## Search over biaxial strain in its plane for the target mean nearest-neighbour distance of C (single layer)

Objective: find the biaxial strain in its plane at which the mean nearest-neighbour distance of C (single layer) reaches 1.4338 Å, within 0.0030 Å. Method: GFN1-xTB calculations in tblite. The accessible settings are limited to 0, +1.2, +2.4 and +4.8 %.

At 0 %, the first result is 1.4185 Å. Value so far: too low. Known behaviour: stretching a crystal usually moves its atoms apart. Next setting: +2.4 %, result 1.4525 Å. From a straight line through the two latest results, the target falls at roughly +1.1 %. The closest available setting is +1.2 %. It yields 1.4355 Å. This is within tolerance of the target, and the search ends.